The task is to find, among 8 crystals of space group P4/mmm that contain oxygen, one with a longitudinal speed of sound of 6.20 km/s, to within 0.02 km/s. Each candidate is calculated separately with SevenNet-0 in SevenNet. Previous calculations provide the volume per atom of each candidate. They are listed in the table below.

```
candidate	volume per atom (Å³)
BaCaHf2O6	14.32
Ba2Nb3PbO9	14.17
CaZrAl2O6	10.06
SrSn2PbO6	13.96
CaSn2PbO6	13.71
Sr2ScBiO6	14.73
Ba2TiRuO6	13.26
BaSn2PbO6	14.38
```

Earlier data on crystals of space group P4/mmm that contain oxygen show a tendency that helps here. Those with a larger volume per atom mostly have a lower longitudinal speed of sound, and the next candidate is chosen accordingly.

We begin with CaSn2PbO6. Its longitudinal speed of sound comes out as 6.07 km/s. Since the result lies below the target, we turn to a crystal with a smaller volume per atom. This is Ba2TiRuO6, at 13.26 Å³, and it gives 6.20 km/s. The search ends with this crystal, after two runs.